The search covers 12 films with (100) faces. Target: a work function of 4.516 eV, tolerance 0.050 eV. Each candidate is calculated separately with PBEsol in VASP.

Candidate mean nearest-neighbour distances from earlier calculations are tabulated below.

<table>
<tr><th>candidate</th><th>crystal structure</th><th>film</th><th>mean nearest-neighbour distance (Å)</th></tr>
<tr><td>OsB2(100)</td><td>Pmmn</td><td>8.6 Å</td><td>1.89</td></tr>
<tr><td>LaSn2(100)</td><td>Cmmm</td><td>6.8 Å</td><td>3.21</td></tr>
<tr><td>ZrWTe8(100)</td><td>P422</td><td>19.4 Å</td><td>2.84</td></tr>
<tr><td>AlGa2As2N(100)</td><td>I-4m2</td><td>5.6 Å</td><td>2.19</td></tr>
<tr><td>Bi3As2P(100)</td><td>–</td><td>11 Å, P at the surface</td><td>2.66</td></tr>
<tr><td>WMo3N2(100)</td><td>Imm2</td><td>4.2 Å</td><td>2.08</td></tr>
<tr><td>CoNi2RuSi8(100)</td><td>–</td><td>8 Å, Ru at the surface</td><td>2.30</td></tr>
<tr><td>GaPd2Sb(100)</td><td>Pmn2_1</td><td>3.7 Å</td><td>2.45</td></tr>
<tr><td>Ti3TaAl6Ni2(100)</td><td>P2/m</td><td>20.2 Å</td><td>2.55</td></tr>
<tr><td>TiNbO4(100)</td><td>Cmmm</td><td>13.2 Å</td><td>1.91</td></tr>
<tr><td>Ta3Ga2(100)</td><td>P4/mbm</td><td>3.4 Å</td><td>2.69</td></tr>
<tr><td>BaPb(100)</td><td>Cmcm</td><td>10.6 Å</td><td>3.31</td></tr>
</table>

Earlier results for films with (100) faces show that a larger mean nearest-neighbour distance mostly goes with a smaller work function. This guides the choice among films with (100) faces.

AlGa2As2N(100) is calculated first. Its work function is 4.737 eV. The last value is too high. Moving to a larger mean nearest-neighbour distance, the next candidate is CoNi2RuSi8(100), with 2.30 Å. It gives 4.997 eV. The result for CoNi2RuSi8(100) moved away from the target, contrary to the rule of thumb. The mean nearest-neighbour distance is therefore not the only factor. The search continues. To bring the value down, a crystal with a larger mean nearest-neighbour distance is taken: Ta3Ga2(100), at 2.69 Å. Its result is 4.517 eV. This crystal satisfies the requirement, so no further candidates are checked. Total: three runs.